Steering Ba4As3 (I-43d) towards a target mean nearest-neighbour distance through the strain along [001] under uniaxial stress

The question is simple: for which strain along [001] under uniaxial stress does the mean nearest-neighbour distance of Ba4As3 (I-43d) come to 3.2227 Å, within a margin of 0.0040 Å? Calculations with PBE+D4 in CP2K 2026.2 supply the answer. The choice is limited, as the calculations can be carried out only at -4.5, -3, -1.5 and 0 %.

The first run, at 0 %, gives 3.3083 Å.

Because stretching a crystal usually moves its atoms apart, a value that is too high points towards −3 %. Running that setting yields 3.2511 Å.

The linear estimate from the two latest runs is about −4.5 %. Running at −4.5 %, the nearest possible setting, gives 3.2236 Å.

That lies within the tolerance, and no further runs are needed.